# Worked exercise: finding the strain along [001] under uniaxial stress that gives Cs2MgH2F2 (I4/mmm) a chosen band gap

The task is to find the strain along [001] under uniaxial stress that brings the band gap of Cs2MgH2F2 (I4/mmm) to 4.377 eV, within 0.010 eV. Each run is a calculation with r2SCAN in Quantum ESPRESSO 7.5. Before these calculations, all structures had been relaxed with PBEsol. The allowed settings are -3, -1.5, 0, +1.5 and +3 %, and no others.

We begin at +1.5 %. The result is 4.233 eV. That is too low. A single point does not show the trend. A run at -1.5 % gives 4.329 eV. We draw a straight line through the last two results. It meets the target near -3.0 %. We run at -3 %, the closest setting, and get 4.377 eV. That is close enough to 4.377 eV. No further run is needed.